The question is which of 10 crystals that contain titanium has a Young's modulus of 126.83 GPa, within 7.00 GPa. It is answered by calculating the Young's modulus of the candidates one by one, with PET-OMat-S in UPET 0.3.1. The formation energy of each candidate is known from earlier calculations and is listed in the following table.

| candidate | formation energy (eV/atom) |
|---|---|
| TiWGe2 (Pmm2) | -0.1180 |
| Ti4NbN5 (I4/m) | -1.6133 |
| Ti6AgAu (Fm-3m) | -0.0913 |
| TiTaAl4 (Amm2) | -0.3418 |
| Ti2TaRu3 (P4/mmm) | -0.6093 |
| Ti2PdSi2 (P4/mbm) | -0.7968 |
| TiAlWC (P6_3mc) | -0.5006 |
| TiCo4Mo (Pmma) | -0.1357 |
| TiCrN2 (P-6) | -0.8273 |
| TiTa3Si2 (Fmm2) | -0.6078 |

Among crystals that contain titanium, a higher formation energy has mostly been found together with a lower Young's modulus in earlier results. The search is guided by this rule. To begin with, the Young's modulus of Ti6AgAu is calculated. It is 73.38 GPa. The result lies below the target. For this reason TiAlWC is taken next, as its formation energy is lower (-0.5006 eV/atom). A value of 277.86 GPa is obtained. A linear estimate from the last two results gives a formation energy of about -0.1983 eV/atom for the target. Among those left, TiCo4Mo is nearest with -0.1357 eV/atom. It gives 274.01 GPa. The value is too high. The next candidate is therefore TiWGe2, whose formation energy of -0.1180 eV/atom is higher, and 158.63 GPa is found for it. The search ends without a match. From the results obtained so far and the rule used to guide the search, the wanted crystal is expected to have a formation energy between -0.1180 eV/atom and -0.0913 eV/atom, but none of the untried candidates falls in that range. The closest result, 158.63 GPa, was obtained for TiWGe2.